**Searching films that contain silicon for a chosen work function**

The task: find, among 13 films that contain silicon, a crystal whose work function comes within 0.040 eV of 4.663 eV. VASP computes one candidate after the other with PBEsol. The following table collects the mean nearest-neighbour distance of each candidate, as known from earlier calculations.

```
candidate	crystal structure	film	mean nearest-neighbour distance (Å)
CoNi2Si6(11-20)	P-3m1	3.8 Å	2.284
BaSi(100)	Cmcm	5.0 Å	2.766
CoRuSiGe(100)	P2_1	4.6 Å	2.348
CoSi2(110)	fluorite	9.4 Å	2.287
CoNiIrSi6(100)	I4mm	7.7 Å	2.307
TaSiAs(100)	P4/nmm	3.5 Å	2.467
TiNiSi(010)	Pnma	5.4 Å	2.343
NiRuSi4(11-20)	R-3m	5.8 Å	2.319
HfNi2Si2(100)	I4/mmm	3.7 Å	2.313
TiMoSi2(100)	Pmn2_1	7.9 Å	2.431
LiZrSiAs(100)	P4/nmm	5.4 Å	2.560
WMoSi4(100)	C2/m	8.1 Å	2.547
PtIrSi2(010)	Pmc2_1	6.0 Å	2.318
```

The search draws on a trend in earlier results for films that contain silicon. Those with a larger mean nearest-neighbour distance mostly show a smaller work function.

1. We begin with BaSi(100), which gives 2.276 eV.
2. That is too low, so we pick a crystal with a smaller mean nearest-neighbour distance: CoNi2Si6(11-20), with 2.284 Å. It gives 4.679 eV.

The result meets the target of 4.663 eV, so this crystal is the answer.